## Matching a density within crystals of space group Pmm2

Among 15 crystals of space group Pmm2, one with a density of 4.148 g/cm³ (tolerance 0.200 g/cm³) is wanted. Candidates are calculated singly with SevenNet-l3i5 in SevenNet. The candidates and their known mean atomic masses are listed here.

```
candidate	mean atomic mass (u)
CaHf2PbO6	70
Ca2ZrSnO6	39
Sc3GaN4	33
Fe4TeSe3	73
Al4NiAg2Ir	72
Ni4SbAs3	73
TiVW2O10	45
Al3Ga3As2P4	47
Sr2ZrSnO6	48
Ca2TiSnO6	34
FeNi2Pt	92
SrCaZr2O6	41
BeCdSeS	58
Al5InAs4P2	51
Zr3HfS8	59
```

In earlier results for crystals of space group Pmm2, the density is mostly higher where the mean atomic mass is higher. The search relies on this within these crystals. The first candidate is SrCaZr2O6, with a density of 4.537 g/cm³. Above the target, so the search turns to a lower mean atomic mass. Ca2ZrSnO6, at 39 u, yields 4.488 g/cm³. Since the value is too high, we choose Ca2TiSnO6, whose mean atomic mass is lower at 34 u. The result is 4.369 g/cm³. The result is above the target. We move to a lower mean atomic mass and try Sc3GaN4 (33 u), which gives 4.159 g/cm³. It is the crystal that was looked for, found after four runs.